Calculations with MACE-MPA-0 in MACE 0.3.16 were used to determine at which strain along [100] under uniaxial stress the uniaxial stress of Li2MnCoAs2 (P-4m2) comes to −1.51 GPa, within 0.10 GPa. Runs are available at -1.6, -0.8, +0.8 and +1.6 % and at no other settings, which means the setting in question can only be one of these.

The initial run is made at +1.6 % and gives 1.48 GPa. It is known that more stretching needs more tensile stress. With the current value too high, this pointed the search toward +0.8 %, and the run there gave 0.73 GPa.

From a straight line through the last two runs, the target should be reached at about −1.59 %. The next run is therefore made at −1.6 %, the nearest setting available, and gives −1.47 GPa. The result is within the tolerance of the target, which concludes the search.